# Finding the biaxial strain in the (0001) plane that gives Mg (hcp) a chosen c-axis product of resistivity and mean free path

At which biaxial strain in the (0001) plane does the c-axis product of resistivity and mean free path of Mg (hcp) reach 8.52 ×10⁻¹⁶ Ω m², within 0.03 ×10⁻¹⁶ Ω m²? Calculations with PBE in VASP 6.6.1 answer this. The available settings are limited to -3, -1.5, 0, +1.5 and +3 %.

A first calculation at 0 % yields 8.61 ×10⁻¹⁶ Ω m².

The result is too high, and one run cannot show the direction. So the next run is at -1.5 %, which gives 8.54 ×10⁻¹⁶ Ω m². This is within the tolerance of the target. The search ends with two runs in total.